### Screening crystals of space group Fm-3m for a target maximum zone-centre phonon frequency without LO shift

Among 12 crystals of space group Fm-3m, one with a maximum zone-centre phonon frequency without LO shift of 689.59 cm⁻¹, within 30.00 cm⁻¹, is sought. Candidates are calculated one at a time with PBEsol in VASP. The mean atomic mass of each candidate is already known:

| candidate | mean atomic mass (u) |
|---|---|
| CsLiTa2O6 | 60 |
| Ni6Cu2C | 55 |
| Sr6SnO8 | 51 |
| SrTi2SnO6 | 40 |
| YSn3 | 111 |
| BaTi2SnO6 | 45 |
| Cs2NaYCl6 | 59 |
| TiIr7 | 174 |
| CaTi2SnO6 | 35 |
| Ba2TaGaO6 | 62 |
| CaZrF6 | 31 |
| Cs2ScAgCl6 | 63 |

In earlier results for crystals of space group Fm-3m, the maximum zone-centre phonon frequency without LO shift is mostly lower where the mean atomic mass is higher. Candidates are chosen accordingly.

1. The first candidate is BaTi2SnO6, with a maximum zone-centre phonon frequency without LO shift of 774.58 cm⁻¹.
2. Too high. Next is Ni6Cu2C, whose mean atomic mass is higher at 55 u, giving 691.68 cm⁻¹.

The value falls inside the tolerance, so the search stops with this crystal.